Our task is to find the biaxial strain in the (0001) plane at which HfSeS (P3m1) has a volume per atom of 22.241 Å³, within 0.100 Å³. Calculations with PBE+D3(BJ), run in GPAW 26.7.0, will answer it. Only the settings -3, -1.5, 0, +1.5 and +3 % are open to calculation, and no values in between can be tried.

The first run, at -3 %, gives 21.741 Å³. So far the value is too low. Physics gives a clear hint here: stretching a crystal usually gives it more volume. Following that hint, we move to 0 % and obtain 22.864 Å³. A linear estimate from the last two runs puts the target near -1.7 %. The nearest setting we can use is -1.5 %, and it gives 22.308 Å³. This meets the tolerance, and no further runs are needed.

For reference, every run from the steps above is collected in the following table, in the order in which it was made.

| strain (%) | volume per atom (Å³) |
|---|---|
| -3 | 21.741 |
| 0 | 22.864 |
| -1.5 | 22.308 |